Which pressure gives TiSi2 (Fddd) a density of 4.35 g/cm³, to within 0.04 g/cm³? r2SCAN runs in the unnamed plane-wave code settle this. Only the settings -2, -1, 0, 0.9, 2.1, 4.5, 9, 15, 22.5 and 30 GPa are available for runs.

At 0 GPa the first run gives 4.12 g/cm³. So far the value is too low, and pressure raises the density. Hence the next run uses 2.1 GPa. Result: 4.18 g/cm³. A straight line through the last two runs reaches the target at about 8.05 GPa. The nearest available setting is 9 GPa, which gives 4.35 g/cm³. This matches the target of 4.35 g/cm³ within the tolerance, so the search ends after three runs.

The runs above, listed in the order in which they were carried out:

| pressure (GPa) | density (g/cm³) |
|---|---|
| 0 | 4.12 |
| 2.1 | 4.18 |
| 9 | 4.35 |